### Finding a crystal with a set density among crystals of space group Pm-3

Candidates: 11 crystals of space group Pm-3. Wanted: a density of 8.6 g/cm³, allowing 0.5 g/cm³. Each is calculated in turn with PBE in VASP. Candidates with their known mean atomic mass:

<table>
<tr><th>candidate</th><th>mean atomic mass (u)</th></tr>
<tr><td>GaMo6Bi</td><td>106.80</td></tr>
<tr><td>V6CoNi</td><td>52.91</td></tr>
<tr><td>GaMo6P</td><td>84.55</td></tr>
<tr><td>GaMo6Sb</td><td>95.90</td></tr>
<tr><td>V6SiGe</td><td>50.80</td></tr>
<tr><td>TaW7</td><td>183.48</td></tr>
<tr><td>CaPt6PbO8</td><td>96.61</td></tr>
<tr><td>Ta6HgSn</td><td>175.62</td></tr>
<tr><td>CoIrW6</td><td>169.27</td></tr>
<tr><td>Mn6AlSi</td><td>48.09</td></tr>
<tr><td>GaMo6As</td><td>90.04</td></tr>
</table>

Within crystals of space group Pm-3, earlier results suggest that a higher mean atomic mass mostly means a higher density. Candidates picked with that in mind. Run 1: Ta6HgSn, with a density of 15.6 g/cm³. The value is too high, so the next pick has a lower mean atomic mass. GaMo6Sb, with 95.90 u, gives 9.9 g/cm³. The last two results, joined by a straight line, meet the target at a mean atomic mass of about 77.72 u. Of the remaining crystals, GaMo6P (84.55 u) is closest. It gives 9.4 g/cm³. Linear estimate from the last two results: target near a mean atomic mass of 66.39 u. Closest remaining candidate is V6CoNi (52.91 u). Result: 7.0 g/cm³. Stopping the search here. Judging by the results and the rule behind the search, the wanted mean atomic mass should lie between 52.91 u and 84.55 u, and there is no untried candidate in that range. Closest so far is GaMo6P at 9.4 g/cm³, against a target of 8.6 g/cm³.